## Locating the biaxial strain in the (100) plane at which TiTaSi4 (P2/c) reached the desired strain normal to the plane

The question was at which biaxial strain in the (100) plane the strain normal to the plane of TiTaSi4 (P2/c) would reach 0.793 %, within 0.070 %. Calculations with PET-OMat-S in UPET were used to answer it. Calculations could be performed at -1.5, -0.75, +0.75 and +1.5 %, and at these settings alone.

A first run was made at +1.5 %. It gave −0.714 %. The value obtained so far was too low. Since a crystal that is stretched in a plane usually gets thinner across it, the next run used −0.75 %, which gave 0.381 %. A linear estimate from the last two runs placed the target near −1.60 %. The run was made at the nearest available setting, −1.5 %, and gave 0.765 %. With this value inside the tolerance, the search was complete after three runs.